**Search over biaxial strain in its plane for a target band gap of GeBiSbTe4 (single layer)**

Target: a band gap of 1.11 eV (within 0.01 eV) for GeBiSbTe4 (single layer). The biaxial strain in its plane is varied and each setting is calculated with PBE0@PBE in GPAW. Before these calculations, all structures had been relaxed with PBEsol. Calculations are available only at 0, +1, +2 and +3 %.

The first run, at 0 %, gives 1.29 eV. A value above the target at the end of the range leaves only one direction open. The run with +2 % comes next and gives 1.16 eV.

A straight line through the last two runs reaches the target at about +2.8 %. The nearest available setting, +3 %, gives 1.11 eV. The result meets the target of 1.11 eV within the tolerance. The search is complete.

In the following table, the runs are listed in the order in which they were carried out.

```
strain (%),band gap (eV)
0,1.29
2,1.16
3,1.11
```